## How the pressure can be chosen to give Mg2SiGeN4 (Pc) a set maximum zone-centre phonon frequency without LO shift

We now ask at which pressure the maximum zone-centre phonon frequency without LO shift of Mg2SiGeN4 (Pc) reaches 886.70 cm⁻¹, to within 2.00 cm⁻¹, and we answer this with calculations using PBEsol in the unnamed code. In answering this, we are restricted to the settings at which a run can be made, namely 0, 2.5, 5 and 10 GPa.

Starting at 0 GPa, we obtain 874.14 cm⁻¹. A value that is too low at an end of the range tells us which way to go, since settings exist on one side only. The next step is 2.5 GPa, and this run gives 887.26 cm⁻¹. That falls within the tolerance, so no further runs are needed, and the search is complete after two runs.